The goal is a crystal with a density of 15.2 g/cm³. A deviation of up to 0.3 g/cm³ is accepted. There are 11 crystals of space group P-3m1 to choose from. We calculate them one by one with r2SCAN in VASP 6.6.1.

We already know the mean atomic mass of every candidate. The values are listed here.

```
candidate	mean atomic mass (u)
LaTiAl2O6	33.7
ZrHf2C3	80.7
Hf2VN3	75.0
W2MoS9	62.7
Sc2GaInSe6	74.8
Cr3NiSb4	87.7
Al2GaAs3	58.1
HfTi2CN2	52.4
HfW2N3	98.0
HfMoC2	74.6
BaGa3Sn2	97.3
```

The choice follows a trend seen in earlier results for crystals of space group P-3m1. Those with a higher mean atomic mass mostly have a higher density.

1. The first candidate is HfMoC2. Its density comes out at 10.4 g/cm³.
2. Too low. The next candidate should have a higher mean atomic mass. HfW2N3, at 98.0 u, gives 15.3 g/cm³.

The crystal matches the target within the tolerance. The search ends.